# Finding a crystal with a chosen Fermi velocity among crystals of space group I4mm

We have 11 crystals of space group I4mm and want one with a Fermi velocity of 4.233 ×10⁵ m/s, give or take 0.300 ×10⁵ m/s. The Fermi velocity is calculated with r2SCAN, using VASP, for one crystal at a time. The structures used here had already been relaxed with another method, PBE. The mean atomic mass of all candidates is known beforehand and is given in the table.

```
candidate  mean atomic mass (u)
SnP                        74.8
MnFeCo                     56.6
AlCuAg                     66.1
AlCoCu                     49.8
TaSiGe                     93.9
AlNiAg                     64.5
CoNiCu                     60.4
NiCuRu                     74.4
FeCoPt                    103.3
AlCoAg                     64.6
CuSnO2                     53.6
```

Earlier results for crystals of space group I4mm suggest a trend: a higher mean atomic mass usually comes with a higher Fermi velocity. The choice of candidates follows this trend.

We begin with TaSiGe, which gives 8.125 ×10⁵ m/s.

To bring the result down, we pick a crystal with a lower mean atomic mass, namely SnP at 74.8 u. The calculation gives 13.867 ×10⁵ m/s.

With SnP, the result moved away from the target although the mean atomic mass pointed the other way. We take this into account and go on. To bring the result down, we pick a crystal with a lower mean atomic mass, namely AlCoCu at 49.8 u. The calculation gives 4.367 ×10⁵ m/s.

This result agrees with 4.233 ×10⁵ m/s within the tolerance, and the search ends with this crystal after three runs.